Which of the tin-doped crystals has the wanted maximum gap near the Fermi level

The task is to find, among 13 tin-doped crystals, one with a maximum gap near the Fermi level of 3.6 eV, give or take 0.1 eV. Each candidate is calculated in turn with r2SCAN in VASP 6.6.1.

Previous work has computed the change in volume per atom for each candidate. The table collects these values.

```
candidate   crystal structure                      defect  change in volume (%)
Al2SiO5                  Pnnm  Sn-doped, cell of 32 atoms                 4.910
AlInSbP                   R3m  Sn-doped, cell of 28 atoms                 0.036
AlGa3In2N6                 Cm  Sn-doped, cell of 24 atoms                 0.974
TaVO5                  P4/nmm  Sn-doped, cell of 28 atoms                 1.952
GaIn3SbP3                 R3m  Sn-doped, cell of 32 atoms                 2.055
Al3Sb2P                  Imm2  Sn-doped, cell of 30 atoms                 2.558
ScGaN2                   P3m1  Sn-doped, cell of 36 atoms                 2.189
BeTe              zinc blende  Sn-doped, cell of 54 atoms                 0.076
AlGa3Sb4                P-43m  Sn-doped, cell of 32 atoms                 2.316
SiO2                   P3_221  Sn-doped, cell of 27 atoms                 4.339
Sc3InN4                I4/mmm  Sn-doped, cell of 32 atoms                -0.408
Sc2AlGaO6                  R3  Sn-doped, cell of 40 atoms                 2.247
ZnCu2SiTe4              I-42m  Sn-doped, cell of 32 atoms                 0.026
```

Past calculations on tin-doped crystals point to a trend. A larger change in volume per atom mostly comes with a larger maximum gap near the Fermi level. This guides the choice of candidates.

The first calculation is for Sn-doped Sc3InN4. It yields 1.1 eV. This is below the target. A candidate with a larger change in volume per atom should help, and Sn-doped AlGa3Sb4 has one, at 2.316 %. Its result is 0.5 eV. The result for Sn-doped AlGa3Sb4 moved away from the target, against the rule of thumb. So the change in volume per atom is not all that counts. The search goes on. To bring the value up toward the target, we try Sn-doped Al2SiO5, with a larger change in volume per atom of 4.910 %. The result is 3.6 eV. That makes this crystal the answer. It took three runs to find it.